At which biaxial strain in the (0001) plane does the density of ZnCdAsI (R3m) come to 5.34 g/cm³, within 0.01 g/cm³? This question is addressed by PBEsol calculations performed with VASP 6.6.1. The search is restricted to the discrete settings -3, -2, -1 and 0 %.

A first run is performed at -1 % and gives 5.27 g/cm³. The result to date is too low. It is established that stretching a crystal usually lowers its density, so the search continues with -2 %, for which a value of 5.34 g/cm³ is obtained. The target is reproduced within the tolerance, and the search terminates at this point.